For Mn4Zn3Au (P4/mmm), the transverse strain should come to -0.438 %, within 0.050 %, and the task is to find the strain along [100] under uniaxial stress that does this. Calculations are made with PBE in Quantum ESPRESSO. The calculations can be set up at -1, -0.5, +0.5 and +1 %, and at no other settings.

I start at -1 %, which gives 0.475 %. So far the result is too high. It is known that a crystal that is stretched in one direction usually shrinks across it. That points to -0.5 % as the next setting, and it gives 0.234 %. A linear estimate from the last two points puts the target near +0.89 %. I run at +1 %, the closest setting, and get -0.467 %. This meets the target of -0.438 % within the tolerance, which ends the search.